This search asks which of 11 crystals of space group I-4 reaches a band gap of 2.008 eV, within 0.100 eV. The band gap is computed for a single candidate at each step, with PBEsol in GPAW.

Earlier work has given us the mean nearest-neighbour distance for all candidates, shown in the following table.

| candidate | mean nearest-neighbour distance (Å) |
|---|---|
| Sr2WMoO8 | 1.91 |
| CdCuCl4 | 2.28 |
| CdCuAgGeSe4 | 2.44 |
| LiGa2CuTe4 | 2.59 |
| YV2InO8 | 1.82 |
| InTlTe5 | 2.86 |
| ZrZnCuAgSe4 | 2.44 |
| In2CdS4 | 2.48 |
| Al2CdS4 | 2.30 |
| HfSnSe4 | 2.52 |
| Ga2CdS4 | 2.34 |

For crystals of space group I-4, earlier results suggest a simple guide: a larger mean nearest-neighbour distance usually comes with a smaller band gap.

We start with LiGa2CuTe4, whose band gap comes out as 0.859 eV.

The value falls short, so we look for a smaller mean nearest-neighbour distance. Al2CdS4 has 2.30 Å and gives 2.830 eV.

We need to come down, so we try a larger mean nearest-neighbour distance: HfSnSe4 at 2.52 Å, which gives 0.862 eV.

Too low. We move to CdCuAgGeSe4, whose mean nearest-neighbour distance is smaller at 2.44 Å, and get 0.000 eV.

Against expectation, CdCuAgGeSe4 ends up further from the target. The mean nearest-neighbour distance is only part of the picture, and the search continues. With the result below the target, the next choice is Ga2CdS4, which has a smaller mean nearest-neighbour distance of 2.34 Å. Its result is 2.104 eV.

With this result within the tolerance, we have found our crystal after five runs in total.